Solving for the biaxial strain in the (0001) plane at which WMoSeS3 (P3m1) reaches a target strain normal to the plane

The target is a strain normal to the plane of -0.231 % for WMoSeS3 (P3m1), within 0.060 %. The setting to vary is the biaxial strain in the (0001) plane. Each run uses PBE+D3(BJ) in GPAW. Only the following settings can be computed: -1.6, -0.8, +0.8 and +1.6 %.

A run at +1.6 % comes first. It returns -0.533 %. The value so far is too low. We know that a crystal that is stretched in a plane usually gets thinner across it. The next setting is therefore +0.8 %. It gives -0.267 %. That lies within the tolerance. The search took two runs.